## Mean nearest-neighbour distance of In2SeS (P6_3mc) as a function of pressure

The pressure at which the mean nearest-neighbour distance of In2SeS (P6_3mc) reaches 2.55 Å, within 0.01 Å, is sought by calculations with PBE+D3(BJ) in GPAW 26.7.0. Runs are restricted to 0, 1, 2 and 4 GPa.

The initial calculation is performed at 2 GPa and yields 2.57 Å.

The value obtained so far is too high. Since pressure usually brings the atoms closer together, 4 GPa was run next, and 2.55 Å was obtained. The result is close enough to 2.55 Å, so the search is ended. In total, two runs were made.